This search looks for the strain along [0001] under uniaxial stress that brings the density of states near the Fermi level of Al4Ir2Ru2Mo (P3m1) to 0.77 states/eV per atom within 0.01 states/eV per atom. All runs use PBEsol in PySCF. Relaxation of the structures had been done with r2SCAN before this step. Runs are possible only at the following settings: -1.5, 0, +1.5 and +3 %.

The search begins at 0 %, which gives 0.72 states/eV per atom. As the value is below the target and the direction is not yet known, a run at -1.5 % follows. The result is 0.76 states/eV per atom. Here the result falls within the tolerance around the target 0.77 states/eV per atom, and the search ends.